Among 10 crystals that contain lead, we want one with a mean nearest-neighbour distance of 2.3205 Å, accepting a deviation of up to 0.0300 Å. The candidates are run one by one with optB88-vdW in SIESTA.

The mean atomic mass is already known for each candidate and is listed in the table below.

```
candidate   structure  mean atomic mass (u)
Si4Ge2PbC3        R3m                    50
ZrNbPb2O6        Pmm2                    69
SrHf2PbO6      P4/mmm                    75
GePbCO           P3m1                    77
Ba2TiPbO6      P4/mmm                    63
NbAlPb2O6       Fm-3m                    63
PbO              Pbcm                   112
SnPbCl6          Pmma                    67
Mg4SiPbO8       F-43m                    33
PdPb2          I4/mmm                   174
```

For crystals that contain lead, previous results suggest that the mean atomic mass and the mean nearest-neighbour distance tend to rise together: a higher mean atomic mass mostly means a larger mean nearest-neighbour distance. The search makes use of this.

Our first calculation was for Ba2TiPbO6. Its mean nearest-neighbour distance is 2.2058 Å.

Too low. We therefore moved to a higher mean atomic mass and took SrHf2PbO6, with 75 u. It yields 2.2404 Å.

The last two results define a straight line that reaches the target at a mean atomic mass of about 103 u. Among those left, PbO is closest (112 u), and its result is 2.3060 Å.

This crystal meets the target within the tolerance, so no further candidates were needed after three runs.